The question is which of 8 crystals that contain mercury has an elastic constant C33 of 61.5 GPa, within 2.0 GPa. I calculated the elastic constant C33 for one candidate at a time, with r2SCAN in GPAW.

Earlier calculations give the volume per atom of each candidate. Here they are:

```
candidate   structure  volume per atom (Å³)
Zn3HgSe4        P-4m2                 24.23
Cu2HgI4         I-42m                 33.81
GaAgHg2Te4        I-4                 32.98
HgTe           P3_221                 32.17
GaCuHg2Te4        I-4                 31.09
GaAuHg2Te4        I-4                 32.71
HgTe           P3_121                 32.17
ZnCdHgTe3        P3m1                 32.90
```

For crystals that contain mercury, earlier results link the two properties in opposite directions. Those with a larger volume per atom mostly have a lower elastic constant C33. I picked candidates on that basis.

The first candidate is HgTe (P3_121). Its elastic constant C33 comes out as 35.2 GPa. The value is too low. Next came GaCuHg2Te4, with a smaller volume per atom of 31.09 Å³. That gives 61.0 GPa. This is the one. The search among the crystals stops here.